For Si (diamond), I determine with PBEsol calculations in Quantum ESPRESSO the share of Si replaced by C at which the entropy at 298 K comes to 7 J/(K·mol of atoms) within 1 J/(K·mol of atoms). I could only run calculations at 0, 62.5, 87.5 and 100 %, so the answer is restricted to these settings.

I start at 100 % and obtain 2 J/(K·mol of atoms). My first result, obtained at one limit of the settings, was below the target. With only one direction left to explore, I ran 62.5 % next and obtained 7 J/(K·mol of atoms). This matches the target of 7 J/(K·mol of atoms) within the tolerance, so I stopped the search after two runs.